Using the unnamed code with PBEsol, we calculate the shear modulus of 11 crystals that contain barium one at a time until one comes within 4.0 GPa of 94.5 GPa.

The table below summarizes what earlier calculations give for the formation energy of each candidate.

```
candidate,formation energy (eV/atom)
Ba2GaOsO6 (Fm-3m),-2.0812
BaCaW2O8 (I-4),-2.6683
Ba2SrPbI2Cl2F4 (Pm),-2.7873
BaNa2CdSb2 (Pmc2_1),-0.6196
Ba3LaPb2 (Immm),-0.4542
Ba2MgS3 (P-3m1),-1.8307
Ba3SeS2 (P-3m1),-2.1279
BaSnO3 (cubic perovskite),-2.3039
Ba3Zr2TiO9 (P-3m1),-3.3277
BaZr2SnO6 (Pmm2),-2.9333
Ba2AlSbO6 (P4/mmm),-2.4981
```

Among crystals that contain barium, earlier results indicate that the formation energy and the shear modulus tend to move in opposite directions. This is used to guide the choice.

The search opens with Ba2AlSbO6, and its shear modulus is 107.1 GPa. With the result above the target, we try Ba3SeS2, whose formation energy of -2.1279 eV/atom is higher. Its result is 24.8 GPa. From a linear estimate based on the last two results, the target lies at a formation energy of about -2.4414 eV/atom. Among those left, BaSnO3 is nearest (-2.3039 eV/atom) and gives 96.7 GPa. This is the crystal we were looking for, so the search stops here.